This search covers 11 crystals that contain germanium and targets a density of 4.72 g/cm³ within 0.30 g/cm³. The density is calculated for each candidate in turn, with PBE in the unnamed code.

The candidates and their known mean atomic mass are as follows.

| candidate | structure | mean atomic mass (u) |
|---|---|---|
| GaGeSb2 | P6_3/mmc | 96.5 |
| CdGe3 | I4/mmm | 82.6 |
| Ge2BiO2 | P4mm | 77.2 |
| Si4Ge3 | R3 | 47.2 |
| Ge5S | I4/mmm | 65.9 |
| WGe | P4/mmm | 128.2 |
| Ga2GeTeSe | P4mm | 83.7 |
| SiGe7 | P-4m2 | 67.1 |
| Ge3Te2S | P6/mmm | 84.2 |
| Ge2Sb | I4_1/amd | 89.0 |
| Ta4Ge | I4/m | 159.3 |

We are guided by a trend from earlier results for crystals that contain germanium: a higher mean atomic mass mostly comes with a higher density.

The first result, for Ge2Sb, is 6.43 g/cm³. To bring the value down, the search moves to a lower mean atomic mass and takes Ge2BiO2 (77.2 u), which gives 6.81 g/cm³. For Ge2BiO2, the value went the wrong way despite its mean atomic mass, which shows that other factors matter too. The search goes on. To bring the value down, the search moves to a lower mean atomic mass and takes SiGe7 (67.1 u), which gives 4.76 g/cm³. This crystal is the one we were looking for, and the search ends here after three runs.